Calculations with PET-OMAD-S in UPET 0.3.1 were run for MoN (NiAs type) to find the strain along [0001] under uniaxial stress giving a density of 9.49 g/cm³, within 0.01 g/cm³. Calculations were possible only at -4.5, -3, -1.5 and 0 %, so the search was restricted to these settings.

A first run was made at 0 %. It gave 9.34 g/cm³.

So far the value had been too low. It is established that stretching a crystal usually lowers its density, so -3 % was chosen for the next run, and it gave 9.43 g/cm³.

The last two runs, joined by a straight line, pointed to about -5.0 %. The next run was therefore made at -4.5 %, the nearest available setting, and gave 9.48 g/cm³.

This was close enough to the target, and we stopped the search at that point.